Using r2SCAN in GPAW 26.7.0, we go through 11 crystals that contain rubidium one by one, looking for a band gap of 1.0 eV within 0.2 eV. All calculations start from structures relaxed with PBEsol. We already have the mean atomic mass for all candidates, as listed below.

```
candidate                  mean atomic mass (u)
Rb2Pt3S4 (Fmmm)                            98.3
CsRbGeI6 (F-43m)                          116.9
RbMgHBr2 (Pmmm)                            54.1
Rb2TiCl6 (Fm-3m)                           47.9
CsRbHfF6 (P3m1)                            56.8
Rb3As (P6_3/mmc)                           82.8
RbZnF3 (cubic perovskite)                  41.6
RbBa2PCl2 (P-6m2)                          77.0
RbLiO (Pnma)                               36.1
Rb2PtCl6 (Fm-3m)                           64.3
Rb2TeI3Cl3 (R3m)                           87.3
```

Among crystals that contain rubidium, a higher mean atomic mass has mostly gone with a smaller band gap in earlier results. We use that to guide the choice.

The first candidate is Rb2TeI3Cl3, and its band gap comes out as 2.0 eV. Being too high, this points towards a higher mean atomic mass. The candidate Rb2Pt3S4, with a mean atomic mass of 98.3 u, gives 1.6 eV. Following a straight line through the two latest results, we aim for a mean atomic mass of about 114.8 u. That points to CsRbGeI6 (116.9 u), which gives 0.0 eV. The search stops here without a match. Going by the results so far and the rule that guided the search, the crystal we are after should have a mean atomic mass between 98.3 u and 116.9 u, but none of the candidates not yet tried falls in that range. The closest result came from Rb2Pt3S4, at 1.6 eV. This took three runs in total.